## Finding the share of Si replaced by Ge that gives Mg2Si (antifluorite) a chosen density

The aim here is a density of 3.2 g/cm³ for Mg2Si (antifluorite), to within 0.1 g/cm³, by adjusting the share of Si replaced by Ge. Each trial is a calculation with LDA in VASP. It helps to keep in mind that the calculations cover just 0, 25, 50, 75 and 100 %, and nothing beyond these settings.

The search opens at 75 %, with a result of 2.9 g/cm³. Since the result lies below the target and one run says nothing about the trend, a second run follows at 50 %. The result is 2.6 g/cm³.

The result went in the wrong direction, so the search switches to the other side, at 100 %, which gives 3.2 g/cm³. The target of 3.2 g/cm³ has now been reached closely enough, and the search finishes after three runs.